### Searching crystals that contain aluminium for a target minimum direct gap

We look among 11 crystals that contain aluminium for one with a minimum direct gap of 3.86 eV, to within 0.20 eV. Each candidate is calculated separately with r2SCAN in the unnamed plane-wave code. The table below gives the known mean atomic mass of each candidate.

```
candidate           mean atomic mass (u)
BaTiAl2O6 (R32)                     33.5
AlIn6Sb7 (R3)                      112.0
Al2O3 (C2/m)                        20.4
AlAgS2 (P6_3/mmc)                   49.7
BaHfAl2O6 (R32)                     46.6
BaZrAl2O6 (R32)                     37.9
Y2ScAlO6 (C2/m)                     34.6
GaAlSb2 (P3m1)                      85.1
SrZrAl2O6 (R32)                     32.9
Al3InAs4 (P-43m)                    61.9
AlAs (zinc blende)                  51.0
```

Among crystals that contain aluminium, a higher mean atomic mass has mostly gone with a smaller minimum direct gap in earlier results, and this guides which candidate to try next.

Starting with AlAs, we obtain 2.63 eV.

Too low. We move to a crystal with a lower mean atomic mass, namely BaTiAl2O6 (33.5 u), which gives 1.97 eV.

The rule of thumb failed for BaTiAl2O6, whose result moved away from the target. Mean atomic mass is only part of the picture, and the search goes on. Since the value is too low, the next choice is Al2O3, whose mean atomic mass of 20.4 u is lower. It yields 5.86 eV.

The last two results, joined by a straight line, indicate a mean atomic mass of about 27.1 u. The next candidate is therefore SrZrAl2O6, whose mean atomic mass of 32.9 u is closest, and the calculation gives 4.00 eV.

This is close enough to the target, and the search among the candidates ends here after four runs.